## Search among crystals of space group I-42m that contain tellurium for a target minimum direct gap

The target was a minimum direct gap of 0.79 eV, within 0.05 eV, among 8 crystals of space group I-42m that contain tellurium. Calculations used HSE06 in VASP, one candidate at a time. Values of formation energy for all candidates were available from earlier calculations and are tabulated below.

| candidate | formation energy (eV/atom) |
|---|---|
| In4GeP2Te | −0.2392 |
| GaAgHg2Te4 | −0.3381 |
| Al2CuAgTe4 | −0.4820 |
| AlCd2AuTe4 | −0.4944 |
| AlCd2CuTe4 | −0.5377 |
| CdAg2GeTe4 | −0.2670 |
| AlCd2AgTe4 | −0.5427 |
| In4GeSb2Te | −0.2213 |

For crystals of space group I-42m that contain tellurium, earlier results indicated that the minimum direct gap was mostly smaller when the formation energy was higher. Candidates were picked on that basis. The first candidate was AlCd2CuTe4, with a calculated minimum direct gap of 1.79 eV. The result lay above the target. The next candidate, GaAgHg2Te4, had a higher formation energy (−0.3381 eV/atom) and gave 0.55 eV. Below target, so the search moved to a lower formation energy: Al2CuAgTe4 (−0.4820 eV/atom) gave 1.47 eV. After three runs, no crystal was found. The results and the search rule placed the formation energy of the wanted crystal between −0.4820 eV/atom and −0.3381 eV/atom, and none of the remaining candidates lay in that interval. The nearest value came from GaAgHg2Te4, with 0.55 eV.